For Ti3O5 (C2/m), an in-plane stress of −1.58 GPa is wanted, with a tolerance of 0.30 GPa. The biaxial strain in the (100) plane is changed from run to run, and the in-plane stress is calculated each time with r2SCAN in VASP. It should be kept in mind that runs are possible at -1, -0.5, +0.5 and +1 % and at no other settings.

The search is started at +0.5 %, where 1.67 GPa is obtained. A value that is too high has been obtained. As more stretching needs more tensile stress, the next run is made at −0.5 %. This run yields −1.65 GPa. The required accuracy has been reached, and the search is finished with two runs.